## Locating a crystal with a chosen band gap among crystals that contain gallium

Our target is a band gap of 1.74 eV, within 0.10 eV, among 11 crystals that contain gallium. Candidates are calculated one at a time with r2SCAN+rVV10 in VASP 6.6.1. The geometries used throughout were relaxed beforehand with r2SCAN, a different method from the one used for the properties. The mean atomic mass of each candidate is already available, as the following table shows.

| candidate | mean atomic mass (u) |
|---|---|
| Ga3SbN4 (Cm) | 48.4 |
| Ga2In2Sb3As (R3m) | 101.2 |
| AlGaBiP (P3m1) | 84.2 |
| ScAlGa2N4 (Pm) | 33.4 |
| GaBSbAs (Pmm2) | 69.3 |
| Nb6GaGe (Pm-3) | 87.5 |
| AlGa2In2P5 (R3m) | 55.1 |
| GaAlN2 (Pmc2_1) | 31.2 |
| AlGaS3 (Cc) | 38.6 |
| Al2GaInSb2As2 (Pm) | 79.0 |
| Al3GaAs3P (Pm) | 50.8 |

In earlier results for crystals that contain gallium, candidates with a higher mean atomic mass mostly had a smaller band gap, so we let the mean atomic mass steer the search.

We begin with Nb6GaGe, whose band gap comes out at 0.00 eV.

This is too low, so we turn to a crystal with a lower mean atomic mass: Al3GaAs3P, whose mean atomic mass is 50.8 u. It gives 1.68 eV.

The result falls within the tolerance, so this is the crystal the search was after.